We determine the biaxial strain in the (0001) plane for which the band gap of Mo2TeSeS2 (P3m1) equals 0.60 eV within 0.01 eV, and we do so by running rev-vdW-DF2 calculations in VASP 6.6.1. Only the settings -3, -2, -1 and 0 % are open to us for calculations.

The first run, at 0 %, gives 0.52 eV. I start at one end of the range, and the result falls short. This leaves settings on one side only. With −1 %, the value becomes 0.56 eV.

A straight line through the last two runs reaches the target at about −2.0 %. The nearest available setting is −2 %, which gives 0.60 eV. This lies within the tolerance of the target, so the search ends after three runs.